### Tuning the mean nearest-neighbour distance of TiC (rock salt): a search over pressure

The aim is to find the pressure at which the mean nearest-neighbour distance of TiC (rock salt) reaches 2.1924 Å, to within 0.0010 Å. This is determined from calculations with MEAM in LAMMPS. Results can only be obtained for 0, 3, 6 and 9 GPa.

The first run, at 0 GPa, gives 2.2100 Å.

At this stage the result is too high. It is known that pressure usually brings the atoms closer together, so the search moved to 3 GPa, which gave 2.2011 Å.

A linear estimate from the last two runs puts the target at roughly 5.9 GPa. The closest setting available is 6 GPa, and it gives 2.1926 Å.

That is close enough to the target of 2.1924 Å, and the search stops after three runs.

The table below gives every run, in chronological order.

\begin{tabular}{lr}
\hline
pressure (GPa) & mean nearest-neighbour distance (Å) \\
\hline
0 & 2.2100 \\
3 & 2.2011 \\
6 & 2.1926 \\
\hline
\end{tabular}